## A target volume per atom among crystals that contain niobium

The aim is a crystal with a volume per atom of 17.60 Å³, within 0.30 Å³, chosen from 14 crystals that contain niobium. Candidates are calculated one by one with r2SCAN-L in VASP 6.6.1.

I already know the mean atomic mass of all candidates. Here it is:

| candidate | structure | mean atomic mass (u) |
|---|---|---|
| ScNbC2 | R-3m | 40.5 |
| Li3NbO4 | I-42m | 22.2 |
| TaNbGe | I4/mmm | 115.5 |
| Ta2NbMo3 | P4/mmm | 123.8 |
| Ti2NbGe6 | C222 | 69.4 |
| NbGaPt | half-Heusler | 119.2 |
| NbGe | P2_13 | 82.8 |
| NbAs | I4_1md | 83.9 |
| NbAg | CsCl type | 100.4 |
| TaNbCN | R3m | 75.0 |
| NbWSi2C4 | P3m1 | 47.6 |
| NbPt | CsCl type | 144.0 |
| ZrNbC2 | R-3m | 52.0 |
| TaNbCN | Pmm2 | 75.0 |

Among crystals that contain niobium, a higher mean atomic mass has mostly gone with a larger volume per atom in earlier results, so I let that steer the search. Starting with ScNbC2, I get 11.77 Å³. The result is too low. The next candidate should have a higher mean atomic mass, so I take TaNbGe, with 115.5 u, and obtain 17.48 Å³. That meets the target 17.60 Å³ within the tolerance, so the search ends with this crystal.